**Screening of crystals that contain copper for a given maximum zone-centre phonon frequency without LO shift**

Candidates are taken from 13 crystals that contain copper and calculated one by one with MACE at the MACE-MPA-0 level, until one has a maximum zone-centre phonon frequency without LO shift within 9 cm⁻¹ of 365 cm⁻¹.

Earlier calculations give the following mean nearest-neighbour distance for each candidate.

```
candidate   structure  mean nearest-neighbour distance (Å)
Cu4AgSn            C2                                2.655
TaCu             R-3m                                2.776
Ti2NiCu3W2       I4mm                                2.582
Al5Cu            C2/m                                2.774
CoCu2AuSn4       P2/m                                2.646
Mn2In8CuAg       P422                                2.823
Cu3Ag3Sn2          Pm                                2.771
TiAlCu2          P4mm                                2.580
CuGe3Te4         Cmmm                                2.903
Cu2SeO           P3m1                                2.051
Fe3Cu5           P4mm                                2.536
Mg6CuS7          R-3m                                2.577
SrMgCuBi2        P3m1                                2.944
```

Trend used for selection, valid for crystals that contain copper: a larger mean nearest-neighbour distance usually goes with a lower maximum zone-centre phonon frequency without LO shift, according to earlier results.

First calculated: Mn2In8CuAg, with a maximum zone-centre phonon frequency without LO shift of 180 cm⁻¹. Since the value is below the target, Fe3Cu5 is chosen for its smaller mean nearest-neighbour distance (2.536 Å). Result: 216 cm⁻¹. Below target. A candidate with a smaller mean nearest-neighbour distance is taken: Cu2SeO, mean nearest-neighbour distance = 2.051 Å, giving 428 cm⁻¹. No untried candidate has a mean nearest-neighbour distance in the interval from 2.051 Å to 2.536 Å, which is where the results so far and the search rule place the wanted crystal. The search therefore ended without finding it. The closest result was 428 cm⁻¹, obtained for Cu2SeO.